At which share of Sn replaced by Ge would the formation energy of Sn4Se3S5 (Cm) come to -0.34 eV/atom, within 0.01 eV/atom? We answered this with PBEsol runs in SIESTA 5.4.2. The available runs covered 0, 25, 50, 75 and 100 % and no other settings.

The first run, at 100 %, gave -0.25 eV/atom.

Because the first run, at an extreme setting, already gave a value that was too high, the search could only move in one direction. 50 % came next and gave -0.34 eV/atom.

This met the target of -0.34 eV/atom within the tolerance after two runs in total.